For ZnS (zinc blende), the density is to be brought to 4.054 g/cm³ within 0.007 g/cm³ by choosing the biaxial strain in the (001) plane. Runs use PBE in GPAW 26.7.0. The choice is restricted to -2, -1, 0, +1 and +2 %.

A first run is made at 0 %. It gives 4.020 g/cm³.

The value so far is too low. Since stretching a crystal usually lowers its density, the next setting is −1 %, on the side this points to. It gives 4.054 g/cm³.

The run at −1 % gives 4.054 g/cm³, which meets the target of 4.054 g/cm³.